Among 11 crystals of space group R-3m, we look for one whose density is 4.1 g/cm³, allowing 0.3 g/cm³. Each candidate's density is calculated in turn using r2SCAN in VASP. The mean atomic mass is already known for every candidate and is listed below:

```
candidate,mean atomic mass (u)
PdMo,101
Bi2Se3,131
K,39
Pd,106
SnSb2,121
AuSi,113
Ga2PN,46
Sc2Si,39
Ag,108
Na2IBr,63
Sb,122
```

Within crystals of space group R-3m, those with a higher mean atomic mass have in earlier results mostly shown a higher density, so the mean atomic mass serves as a guide when choosing among the candidates.

1. We start with PdMo and obtain a density of 11.1 g/cm³.
2. Since the result is above the target, we turn to a crystal with a lower mean atomic mass, namely K (39 u). It gives 0.8 g/cm³.
3. Taking the last two results as points on a straight line places the target at a mean atomic mass near 59 u. With 63 u, Na2IBr is the nearest remaining candidate. It gives 3.5 g/cm³.

After three runs, the search stops without finding the crystal it was meant to find. The rule behind the search and the values obtained so far place the wanted mean atomic mass between 63 u and 101 u, but no remaining candidate has a mean atomic mass in that range. Of the crystals computed, Na2IBr came closest, with 3.5 g/cm³.